For Si2Ge3Sn (Cm), the share of Ge replaced by P is sought at which the distance to the site's neighbours equals 2.487 Å within 0.003 Å. All runs use PBEsol in the unnamed plane-wave code. The data cover the settings 0, 4.17, 8.33 and 16.67 % and no others.

At 8.33 %, the starting point, the result is 2.445 Å. Too low, and with only one point the trend is unknown. A run at 0 % gives 2.489 Å. Here the result is close enough to 2.487 Å to fall within the tolerance, which ends the search.